Goal: find, among 12 crystals that contain lithium, a crystal whose formation energy is −1.659 eV/atom within 0.060 eV/atom. Calculations use PBE in VASP, one candidate at a time. Earlier calculations already give the mean nearest-neighbour distance of every candidate, listed below.

| candidate | structure | mean nearest-neighbour distance (Å) |
|---|---|---|
| Na2LiBr2Cl | P3m1 | 2.8385 |
| LiAlO2 | P3m1 | 1.7829 |
| LiNbFeO4 | Imma | 2.0224 |
| LiInO2 | P-6m2 | 2.1124 |
| Li10PNCl4 | Pm | 2.2632 |
| Li5NCl2 | P2/m | 2.1702 |
| NaLiTa2Se6 | R3 | 2.5283 |
| Li6WSiS8 | P-42m | 2.2775 |
| Li2Al4NiPt | R-3m | 2.5512 |
| LiGaSeS | Cm | 2.3187 |
| Li2VCo3O8 | R3m | 1.8303 |
| LiZn | Fd-3m | 2.6709 |

For crystals that contain lithium, past results show a larger mean nearest-neighbour distance usually together with a higher formation energy. Candidates are picked accordingly. For Li10PNCl4, the first candidate, the calculated formation energy is −1.155 eV/atom. Above target, so the next pick is LiNbFeO4, whose mean nearest-neighbour distance, 2.0224 Å, is smaller. Result: −2.062 eV/atom. A linear estimate from the last two results places the target near a mean nearest-neighbour distance of 2.1294 Å. The closest remaining candidate is LiInO2 (2.1124 Å), which gives −1.675 eV/atom. That matches the target within tolerance, and the search ends with this crystal.